Zr2Hf2NbN5 (I4/mmm): steering its density with the biaxial strain in the (110) plane

We look for the biaxial strain in the (110) plane that gives Zr2Hf2NbN5 (I4/mmm) a density of 10.3 g/cm³, within 0.1 g/cm³, using PBE calculations in VASP. The available runs cover -2, -1, 0, +1 and +2 % and nothing in between.

A first run at 0 % returns 10.0 g/cm³. The value so far is too low. Since stretching a crystal usually lowers its density, the next setting to try is -2 %, which gives 10.3 g/cm³. This result falls inside the tolerance, and the search stops here.